Out of 9 films that contain tin, the search looks for one with an ionisation energy of 4.20 eV ± 0.06 eV. Each candidate is calculated in turn with PBEsol in GPAW 26.7.0. The geometries used here were obtained from an earlier relaxation with PBE. Values of band gap from earlier calculations are available for all candidates and are shown here.

```
candidate       crystal structure                    film  band gap (eV)
Hf2Sn3O10(110)                  –  7 Å, Hf at the surface          1.653
SiSn(110)             zinc blende        10.7 Å, H-capped          0.899
Si3Sn(11-20)                  R3m         4.1 Å, H-capped          2.041
Zr2SnO6(010)                    –  8 Å, Sn at the surface          1.591
Si2GeSn(11-20)               P3m1        10.3 Å, H-capped          1.006
GeSn2C(11-20)                 R3m                   7.9 Å          0.150
CdSnSb2(11-20)                R3m                   4.7 Å          0.736
SiGeSn2(11-20)                R3m         4.3 Å, H-capped          1.647
TiSnO4(010)                  Cmmm                  10.1 Å          1.318
```

Among films that contain tin, a larger band gap has mostly gone with a higher ionisation energy in earlier results, and the search uses this as a guide.

For Si3Sn(11-20), the first crystal calculated, the ionisation energy is 4.99 eV.

As the result exceeds the target, the next candidate should have a smaller band gap. Zr2SnO6(010), with 1.591 eV, yields 5.89 eV.

Against the guiding tendency, the value for Zr2SnO6(010) is further from the target. The search continues, taking this into account, since the band gap is not decisive on its own. To bring the result down, a crystal with a smaller band gap is chosen, namely CdSnSb2(11-20) at 0.736 eV, and it yields 4.86 eV.

On a straight line through the last two points, the target corresponds to a band gap of approximately 0.188 eV. The nearest remaining crystal, GeSn2C(11-20) (0.150 eV), gives 4.16 eV.

This crystal is the one that was sought, and the search ends here.